This search looks for the share of As replaced by P that brings the band gap of Al4SbAs3 (Cm) to 0.92 eV, with a tolerance of 0.01 eV, using PBE calculations run in VASP. We were able to run the calculations at 0, 33.3, 66.7 and 100 %, and at no other settings.

The first run, at 100 %, gives 0.75 eV. The starting setting was at one end of the range, and the value it produced is too low. This leaves only settings on one side to try. We therefore continue with 33.3 %, which yields 0.94 eV. The target lies between the results at 33.3 % and 100 %, so the next run is at 66.7 %, between them. It gives 0.89 eV. No setting among those available is within the tolerance. The results for the neighbouring settings 33.3 % and 66.7 % enclose the target of 0.92 eV, and the nearer one is 33.3 % with 0.94 eV. If the result varies linearly between them, the target corresponds to about 47 %.